Finding the pressure at which BaSnSO2 (P4/mmm) reaches a target density

Target: a density of 6.213 g/cm³ ± 0.020 g/cm³ for BaSnSO2 (P4/mmm). Runs with LDA in SIESTA 5.4.2 vary the pressure until the target is met. Runs are possible only at 0, 1.5, 3 and 6 GPa.

At 0 GPa, the first result is 6.061 g/cm³. With the value too low, the search turns to 1.5 GPa, because pressure raises the density. The run gives 6.144 g/cm³. The last two runs, joined by a straight line, point to about 2.7 GPa. The next run, at 3 GPa, the nearest available setting, gives 6.226 g/cm³. The result is close enough to the target of 6.213 g/cm³. The search stops here.